Calculations with HSE06+D3 in VASP were made, one candidate at a time, to find which of 9 crystals of space group P-3m1 reached a band gap of 0.62 eV, within 0.05 eV. Values of the volume per atom for all candidates came from earlier calculations and are shown below.

| candidate | volume per atom (Å³) |
|---|---|
| Bi4Sb2Se3 | 29.99 |
| Sb2Te3 | 33.08 |
| Pt3SnS8 | 19.93 |
| Zn2Al2Se5 | 22.37 |
| Mg2Al2Se5 | 23.15 |
| Bi4As2Se3 | 27.84 |
| Sb2Se3 | 27.68 |
| Bi4P2Se3 | 26.86 |
| Si2SeS3 | 19.18 |

Earlier results for crystals of space group P-3m1 showed that those with a larger volume per atom mostly had a smaller band gap, and this guided the choice of candidates.

Starting with Mg2Al2Se5, the band gap was found to be 2.21 eV. Since the result was too high, the next candidate was chosen with a larger volume per atom. This was Sb2Te3 (33.08 Å³), which gave 0.62 eV. With this result the crystal being looked for had been found, after two runs.